Calculations with PBE in SIESTA were used to find at which strain along [0001] under uniaxial stress the minimum direct gap of AlGa2In3N6 (P31m) came to 0.56 eV, within 0.02 eV. The crystal structures had been relaxed beforehand with PBEsol. The runs were restricted to the following settings: -3, -1.5, 0, +1.5 and +3 %.

The first run, at 0 %, gave 0.68 eV.

The result was too high, and by itself it could not show the direction to take. A run at +1.5 % followed and gave 0.57 eV. With this value inside the tolerance, the search was complete after two runs.